Which biaxial strain in the (001) plane brings the band gap of Pb2SeS (P4/mmm) to 0.36 eV? We accept anything within 0.02 eV. To find out, we run PBE in ABINIT. The catch is that runs exist for -2.4, -1.2, 0, +1.2 and +2.4 % and for nothing in between.

The first run is at +2.4 %. It gives 0.51 eV.

With the extreme setting yielding an excessive value in the first run, the remaining candidates all lie on a single side. The subsequent calculation at 0 % returns 0.37 eV.

That is close enough to the target. The search took two runs.